**Finding the biaxial strain in the (110) plane that gives ZrZnNi4 (F-43m) the wanted volume per atom**

The goal is a volume per atom of 12.676 Å³ for ZrZnNi4 (F-43m), within 0.020 Å³. We vary the biaxial strain in the (110) plane and calculate each setting with PBEsol in VASP. We can run the calculations only at -0.8, 0, +0.8 and +1.6 %.

The first run, at 0 %, gives 12.439 Å³. So far the result is too low. We know that stretching a crystal usually gives it more volume, so the next run uses +0.8 % and gives 12.553 Å³. From the last two runs, a linear estimate gives about +1.66 %. The nearest setting we can use is +1.6 %, and it gives 12.668 Å³. This lies within the tolerance, so the search stops here after three runs.